The target for InSe (R3m) is a minimum direct gap of 0.914 eV, within 0.009 eV. The setting to find is the pressure, and r2SCAN+D3(BJ) calculations in VASP 6.6.1 are used for it. Only a fixed set of settings can be run here: 0, 1.5, 3 and 4.5 GPa.

At 1.5 GPa, the result is 0.839 eV. The value is below the target. To see which way the setting acts, we try 0 GPa and get 0.822 eV. That moved the wrong way. We switch to the other side and try 4.5 GPa, which gives 1.008 eV. With 1.5 GPa and 4.5 GPa on opposite sides of the target, the next run is at 3 GPa, which gives 0.915 eV. This meets the target, and we stop.